For ZrMoSi4 (P2), the biaxial strain in the (010) plane is varied until the volume per atom reaches 15.035 Å³ within 0.030 Å³, with each run calculated by PBEsol in GPAW. At settings other than -0.8, 0, +0.8 and +1.6 %, no runs could be done.

We start at 0 %, which gives 14.660 Å³.

Up to this point the value was too low. It is known that stretching a crystal usually gives it more volume, so the search moved to +0.8 % and obtained 14.852 Å³.

From a straight line through the last two runs, the target should be reached near +1.56 %. The run at +1.6 %, the nearest available setting, gives 15.046 Å³.

This meets the target within the tolerance, which ended the search.